Band gap of MoTe4Br (P-1) as a function of pressure

This section determines, by r2SCAN+rVV10 calculations in VASP, the pressure for which the band gap of MoTe4Br (P-1) is 0.680 eV, within 0.010 eV. Calculations can be carried out only at the following settings: 0, 1, 2 and 4 GPa.

The first run, at 0 GPa, gives 0.955 eV. At the limit of the range the value obtained was higher than required. The search therefore moves inward to 2 GPa, for which the calculation gives 0.806 eV. A straight line through the last two runs reaches the target at about 3.7 GPa. The nearest available setting, 4 GPa, gives 0.676 eV. As this is within the tolerance of the target value, no further runs were made. The search required three runs.